**Finding the share of Se replaced by S that gives SbSeI (Pnma) a chosen lattice parameter a**

The question is this. At what share of Se replaced by S does the lattice parameter a of SbSeI (Pnma) reach 8.537 Å, within 0.010 Å? We answer it with PBE+D3(BJ) calculations in VASP. Calculations can be run at 0, 25, 50, 75 and 100 %, and at no other setting.

A first calculation at 100 % gives 8.428 Å. Starting at an extreme setting gave a value that was too low. Only one direction is now open. The next run uses 75 % and returns 8.485 Å.

On a straight line through the last two results, the target lies at about 52 %. At 50 %, the nearest available setting, we get 8.543 Å. That lies within the tolerance. The search is complete after three runs.